# Crystals of space group P-3m1 that contain antimony screened by volume per atom

Among 13 crystals of space group P-3m1 that contain antimony, one with a volume per atom of 32.0 Å³, within 0.4 Å³, was sought. Each candidate was calculated in turn with PBE in VASP. The mean atomic mass was available for all candidates before the search and is shown in the following table.

\begin{tabular}{lr}
\hline
candidate & mean atomic mass (u) \\
\hline
AlIn2Sb2As & 95.84 \\
Ge2Sb & 89.01 \\
Ge2Sb2Te & 103.28 \\
Mg3Sb2 & 63.29 \\
Nb2Sb3 & 110.22 \\
Sb2I3 & 124.84 \\
ScAl2Sb2As & 69.56 \\
Ga3Sb & 82.73 \\
GeSb4Te4 & 118.90 \\
Pr2SbSe2 & 112.30 \\
Si2Sb2Se & 75.73 \\
SiSbTe2 & 101.26 \\
In3Sb2 & 117.60 \\
\hline
\end{tabular}

In earlier results for crystals of space group P-3m1 that contain antimony, those with a higher mean atomic mass mostly also had a larger volume per atom, and this trend guided the search. The first candidate was Mg3Sb2, with a volume per atom of 26.5 Å³. Since the value was too low, Ga3Sb was calculated next, as its mean atomic mass of 82.73 u was higher. The result was 23.6 Å³. The result for Ga3Sb moved away from the target, against the rule of thumb, so the mean atomic mass was not all that mattered. The search continued. To raise the value, a higher mean atomic mass was needed. Nb2Sb3, with a mean atomic mass of 110.22 u, came next and gave 23.6 Å³. The result was below the target, and the next candidate was chosen with a higher mean atomic mass. This was Sb2I3 (124.84 u), which gave 41.8 Å³. A straight line through the last two results put the target at a mean atomic mass of about 116.97 u. Of the crystals left, In3Sb2 came nearest (117.60 u), and it gave 31.8 Å³. With 31.8 Å³, In3Sb2 came within the tolerance, and the search stopped after five runs.